Which of 13 crystals of three elements has a mean nearest-neighbour distance of 1.9049 Å, within 0.0400 Å? I calculate the mean nearest-neighbour distance one candidate at a time with PBE in VASP.

The table shows the mean atomic mass, which is known for all candidates.

```
candidate,structure,mean atomic mass (u)
Ga4GeO8,C2/m,36.9
MgZn3O4,Amm2,35.6
PtIrSi2,Pmn2_1,110.9
In3Au8Bi,P-6m2,177.4
CuScO2,P6_3/mmc,35.1
BaNi2Ge2,I4/mmm,80.0
HgZnTe2,P4/mmm,130.3
Mn3InC,Pm-3m,58.3
Cd3Te2Se,P6_3mc,111.9
B4Sb3As,P-4m2,60.4
In3AsP2,C222,80.2
Ni4Te3Se,P-3m1,87.1
TiSiO4,R-3m,23.3
```

Earlier results for crystals of three elements show that those with a higher mean atomic mass mostly have a larger mean nearest-neighbour distance. I use this to guide the choice. The first candidate is BaNi2Ge2, and its mean nearest-neighbour distance comes out as 2.5960 Å. Above the target, so the next candidate should have a lower mean atomic mass. TiSiO4, at 23.3 u, gives 1.6979 Å. A straight line through the last two results puts the target at a mean atomic mass of about 36.4 u. Of those left, Ga4GeO8 comes nearest (36.9 u), and it gives 1.8765 Å. This is the crystal I was looking for, so the search ends here.